# Finding the biaxial strain in the (0001) plane that gives Y2Ge2Te5 (P-3m1) a wanted band gap

The aim is to find the biaxial strain in the (0001) plane at which Y2Ge2Te5 (P-3m1) has a band gap of 0.745 eV, to within 0.020 eV. Runs are made with LDA in FLEUR MaX-R8.1. All structures used here come from an earlier relaxation with rVV10. Only the following settings can be run: -1.5, -0.75, 0, +0.75 and +1.5 %.

Starting at 0 %, the value comes out as 0.849 eV. This is too high, and one run does not show which way to go, so a second run is made at +0.75 %. It gives 0.777 eV.

The direction was right but the step too small. A run at +1.5 % gives 0.701 eV. Settings +0.75 % and +1.5 % are neighbours, and their results bracket 0.745 eV. Neither is close enough. The nearest result comes from +0.75 % (0.777 eV). Linear interpolation puts the target near +1.07 %.